Here is how I searched 8 crystals of the NiAs type for a volume per atom of 21.4 Å³, within 0.4 Å³. The runs used MACE-MPA-0 in MACE, one candidate at a time.

Here are the candidates with their known mean atomic masses:

| candidate | mean atomic mass (u) |
|---|---|
| CoS | 45 |
| MgSe | 52 |
| CoSe | 69 |
| TaN | 97 |
| CoTe | 93 |
| CrP | 41 |
| MoSb | 109 |
| NiB | 35 |

Among crystals of the NiAs type, a higher mean atomic mass mostly goes with a larger volume per atom. That guides the choice here.

I started with NiB, which gave 8.4 Å³. The result was below the target. So I went to a higher mean atomic mass and chose MoSb (109 u). That gave 21.6 Å³. That matches 21.4 Å³ within the tolerance. This is the one. It took two runs.